**Search among films that contain silicon for a target work function**

Calculations with PBE in the unnamed plane-wave code were made, one candidate at a time, to find which of 9 films that contain silicon had a work function of 4.90 eV within 0.06 eV.

The candidates, with their mean nearest-neighbour distance from earlier calculations, were as follows.

```
candidate         crystal structure                    film  mean nearest-neighbour distance (Å)
CrCoSi2(001)                   P2_1                   9.1 Å                                 2.33
CoPtSi4(11-20)                 R-3m                   5.9 Å                                 2.31
CoNiSi3Ge(11-20)                R3m                   7.7 Å                                 2.34
Ba3Al2Si2(010)                 Immm                   7.7 Å                                 2.92
ZrTiSi2(010)                      –  8 Å, Zr at the surface                                 2.65
NiSi(001)                     P2_13                   6.8 Å                                 2.32
Mn2SiGe(100)                   P2_1                   4.6 Å                                 2.41
NiPdSi2(100)                 Pmn2_1                   8.5 Å                                 2.31
HfTiSi4(001)                   C2/m                  14.5 Å                                 2.51
```

Earlier results for films that contain silicon showed that those with a larger mean nearest-neighbour distance mostly had a smaller work function. This guided the choice of candidates.

1. HfTiSi4(001) came first and gave a work function of 4.24 eV.
2. Since the value fell short of the target, CoPtSi4(11-20), with its smaller mean nearest-neighbour distance of 2.31 Å, was taken next, giving 4.87 eV.

This one fell within the tolerance and was taken as the result of the search for 4.90 eV.